## Finding the biaxial strain in the (001) plane that gives Al8CoNi7 (Pmmm) a target density

The task is to find the biaxial strain in the (001) plane that gives Al8CoNi7 (Pmmm) a density of 6.268 g/cm³, to within 0.004 g/cm³. The runs use EAM in LAMMPS. Calculations are available only at the following settings: -1, -0.5, 0, +0.5 and +1 %.

The first run, at 0 %, gives 6.226 g/cm³. The value so far is too low. Since stretching a crystal usually lowers its density, the next run moves to -0.5 %, which gives 6.246 g/cm³. The last two runs, joined by a straight line, point to about -1.05 %. The run at -1 %, the nearest setting, gives 6.266 g/cm³. The search is complete, since the result now meets the target of 6.268 g/cm³ within the tolerance. It used three runs.